We ask at which pressure the density of GaCo (CsCl type) reaches 10.16 g/cm³, within 0.04 g/cm³. We answer this with LDA calculations in CP2K. Calculations are available only at 0, 5, 10, 15 and 20 GPa.

The first run, at 0 GPa, gives 9.54 g/cm³. The result to date is too low. The next step follows from the fact that pressure raises the density. Setting 10 GPa gives 9.95 g/cm³. The last two runs define a straight line. This line meets the target at about 15.1 GPa. We use 15 GPa, the nearest available setting, and obtain 10.14 g/cm³. This is within the tolerance, so no further run is needed.